The aim here is to find the pressure that gives CuPt (R-3m) a Fermi velocity of 7.532 ×10⁵ m/s, within 0.008 ×10⁵ m/s. All runs use PBEsol, in VASP 6.6.1. Runs are available only at 0, 1.5, 3 and 6 GPa.

At 0 GPa, the first run gives 7.490 ×10⁵ m/s.

Too low a result at the end of the range leaves only one direction open. The first run gave such a result. The next run therefore uses 1.5 GPa. It yields 7.530 ×10⁵ m/s.

With this, the target is reached. Two runs were needed in total.